For SiGe (zinc blende) we set out to find the share of Ge replaced by C at which its lattice parameter a reaches 5.42 Å, within 0.06 Å, by calculation with MACE-MPA-0 in MACE. Only the settings 0, 25, 75 and 100 % were available for runs, and no values between them have been computed.

The first run, at 0 %, gave 5.58 Å. After the first run, made at an extreme of the range, came out too high, the direction of the search was fixed, and the following run at 75 % produced 4.68 Å. The last two runs, joined by a straight line, point to about 13 %. At 25 %, the nearest setting we could use, the calculation gave 5.28 Å. The search ended without a setting that meets the tolerance. The target of 5.42 Å lies between the results for the neighbouring settings 0 % and 25 %, but neither comes close enough, and the nearer of the two is 25 % with 5.28 Å. A straight line between the two results reaches the target at about 13 %.

To close this part of the report, the table below sets out each run in the order in which it was made.

| share replaced (%) | a (Å) |
|---|---|
| 0 | 5.58 |
| 75 | 4.68 |
| 25 | 5.28 |